Which pressure gives Ga3InSe3S (P3m1) a minimum direct gap of 1.540 eV within 0.007 eV? Runs with HSE06@PBE in GPAW 26.7.0 answer this. Structures were relaxed beforehand with PBE+D3(BJ). The available settings are limited to 0, 1, 2, 3 and 4 GPa.

First run at 1 GPa gives 1.400 eV. Too low. One run does not show which way to go, so a second run at 3 GPa: 1.480 eV.

The last two runs, joined by a straight line, put the target near 4.5 GPa. At 4 GPa, the closest setting available: 1.536 eV. The search is complete after three runs, as this result lies within tolerance.

Each run above, listed in sequence:

| pressure (GPa) | minimum direct gap (eV) |
|---|---|
| 1 | 1.400 |
| 3 | 1.480 |
| 4 | 1.536 |